Here's a search through 11 crystals of space group R-3 for a formation energy of -0.4033 eV/atom (tolerance 0.1000 eV/atom). Each formation energy is a PBEsol calculation in the unnamed code, done one candidate at a time.

From earlier calculations we already know the mean nearest-neighbour distance of every candidate:

```
candidate  mean nearest-neighbour distance (Å)
Pd2Te3                                  2.6864
VPbB2O6                                 1.5504
LiBiO3                                  2.0957
NaBiO3                                  2.1543
Mg3SeO6                                 1.8756
Al6Ag                                   2.8234
Ba2ScBiO6                               2.2301
Na2TaNbO6                               2.0631
NbGaCl6                                 2.4227
MgZrF6                                  1.9897
Lu3GaO6                                 2.0569
```

The earlier results for crystals of space group R-3 point to a trend: a larger mean nearest-neighbour distance mostly goes along with a higher formation energy. That's what guides the choice here.

Starting with Ba2ScBiO6, the calculated formation energy is -2.5228 eV/atom. Too low. Moving to a larger mean nearest-neighbour distance, the next candidate is Al6Ag (2.8234 Å), which gives -0.0084 eV/atom. A straight line through the last two results puts the target at a mean nearest-neighbour distance of about 2.7302 Å. Of the candidates left, Pd2Te3 is closest (2.6864 Å), and it gives -0.3492 eV/atom. This one meets the target of -0.4033 eV/atom, so the search ends here after three runs.